**Crystals of space group Cm with a given longitudinal speed of sound**

Which of 15 crystals of space group Cm has a longitudinal speed of sound of 3.966 km/s, within 0.200 km/s? The longitudinal speed of sound is calculated for one candidate at a time with PET-OMat-S in UPET.

The table lists the known mean atomic mass of every candidate.

| candidate | mean atomic mass (u) |
|---|---|
| Ga4SbAsP2 | 67.2 |
| Mo3Si5Ge | 55.7 |
| Al3Cu3Ru4 | 67.6 |
| Si2GeSn5 | 90.3 |
| Zn4CdTe2Se2S | 81.9 |
| Al4Ga4As3P5 | 47.9 |
| Sc3AlIn2N6 | 39.6 |
| Al5SbAs3P | 51.2 |
| Ge6SnPbTe8 | 111.4 |
| GaIn2N3 | 56.9 |
| Al2Co4Si3Ge | 44.7 |
| ScGa5N6 | 39.8 |
| Si6GeSnC4 | 34.0 |
| Sn4Te2SeS5 | 80.8 |
| Al3Ga3As4P2 | 54.3 |

In earlier results for crystals of space group Cm, those with a higher mean atomic mass mostly showed a lower longitudinal speed of sound. Candidates are chosen with this in mind.

For Ge6SnPbTe8, the first candidate, the longitudinal speed of sound comes out as 2.971 km/s.

Too low, so the search turns to a lower mean atomic mass, choosing Si2GeSn5 (90.3 u), which gives 4.059 km/s.

This meets the target of 3.966 km/s within the tolerance, so the crystal is the one looked for.